Goal: pick, from 11 crystals that contain tungsten, a crystal with a mean nearest-neighbour distance of 2.7453 Å within 0.0300 Å. The mean nearest-neighbour distance comes from r2SCAN runs in VASP, one candidate at a time. The following table gives the mean atomic mass of every candidate.

| candidate | structure | mean atomic mass (u) |
|---|---|---|
| TiW2MoSi5 | Cm | 72 |
| Ti3W | R-3m | 82 |
| Co2RhW | P4/mmm | 101 |
| V3W2C5 | I-4m2 | 58 |
| AlCuRuW | Pmmm | 94 |
| TiW | Cmmm | 116 |
| WMo3N2 | Cm | 83 |
| VWGe4 | C2/m | 88 |
| AlInAg2W4O16 | P2 | 56 |
| ZrWMoN3 | Cmc2_1 | 69 |
| HfAlWC | P-6m2 | 100 |

Among crystals that contain tungsten, those with a higher mean atomic mass mostly have a larger mean nearest-neighbour distance, according to earlier results. We use this to choose the next candidate. The search begins with AlCuRuW. Its mean nearest-neighbour distance comes out at 2.6193 Å. The result falls short of the target. We move to a higher mean atomic mass and take HfAlWC (100 u), which yields 2.3443 Å. HfAlWC breaks the rule of thumb and moves the value away from the target. Other factors besides mean atomic mass clearly matter, so the search proceeds. To raise the value, we pick a crystal with a higher mean atomic mass, TiW at 116 u. It gives 2.7438 Å. This crystal meets the target of 2.7453 Å, so the search ends after three runs.